This section describes a search: at which biaxial strain in the (110) plane does the in-plane stress of PrAl2Au2 (P4/nmm) come to 0.7 GPa, within 0.1 GPa? The calculations were done with SevenNet-l3i5, using SevenNet. For this question the available settings are -1.5, -0.75, +0.75 and +1.5 %. Intermediate values cannot be run.

A first run at -0.75 % yields -0.7 GPa. The result so far is too low, and more stretching needs more tensile stress. On that basis the search continues with +0.75 %, which returns 0.7 GPa. With this result inside the tolerance, the search is complete. It took two runs in total.